Question: which of 9 crystals of four elements has a density of 3.915 g/cm³, within 0.100 g/cm³? The density is calculated with r2SCAN+rVV10 in the unnamed plane-wave code, one candidate at a time. Already known for all candidates is the mean atomic mass:

```
candidate,structure,mean atomic mass (u)
AlCu2AgTe4,I-42m,96.54
La2MgMnO6,R-3,45.31
La2SnPbO6,R-3,69.97
LaAl2GaO6,R3,35.86
Ca2GeSnF8,P4mm,35.29
Ba2TaBiO6,Fm-3m,76.06
Si3GeSn4O16,Imm2,36.99
Y2TaNbO8,P1,48.30
MnFeC2O6,R-3,23.08
```

The choice is guided by earlier results for crystals of four elements: a higher mean atomic mass has mostly come with a higher density.

Y2TaNbO8 comes first. Its density is 6.819 g/cm³. To come down, the next choice is MnFeC2O6, whose mean atomic mass of 23.08 u is lower. It gives 3.916 g/cm³. This crystal fits the target, so the search stops here.